**Crystals of four elements screened for a target transverse speed of sound**

Calculations with MACE-MPA-0 in MACE are used to search 11 crystals of four elements. The target is a transverse speed of sound of 3.405 km/s, with a tolerance of 0.100 km/s. One candidate is calculated at a time.

We begin with known results. Earlier calculations provide the volume per atom of each candidate, as listed below.

```
candidate            volume per atom (Å³)
InNiAuSn (P3m1)                     20.36
TiAl2PbO6 (P4/mmm)                  10.39
GaB3SbAs3 (Pmm2)                    17.15
YSc2In2N5 (Imm2)                    12.77
MgZn3Si4N8 (P1)                     10.69
La2AlFeO6 (Fm-3m)                   11.62
MnFe2CoB2 (Fmm2)                     8.79
MgPbSeS (Pmm2)                      27.06
Ga3BP2N2 (P-4m2)                    13.83
Ti2CoAuGe2 (Pmn2_1)                 15.37
Al3Ga3As2P4 (Cm)                    21.80
```

We draw on earlier results for crystals of four elements. In these, a larger volume per atom usually comes with a lower transverse speed of sound. The search is guided accordingly.

A first calculation, for MgPbSeS, gives a transverse speed of sound of 1.786 km/s. The result lies below the target. We therefore turn to a crystal with a smaller volume per atom: GaB3SbAs3, at 17.15 Å³. Its value is 2.942 km/s. The last two results define a straight line. It reaches the target at a volume per atom of about 13.18 Å³. Among those left, YSc2In2N5 is closest, at 12.77 Å³, and gives 4.090 km/s. A straight line through the two latest results suggests a volume per atom of about 15.38 Å³. Since Ti2CoAuGe2 lies nearest, at 15.37 Å³, it is calculated next. The value is 2.635 km/s. Drawing a straight line through the last two points, we expect the target at a volume per atom of roughly 13.99 Å³. We take Ga3BP2N2 (13.83 Å³), the nearest remaining. The result is 3.334 km/s. With this result the target is met. The search ends here.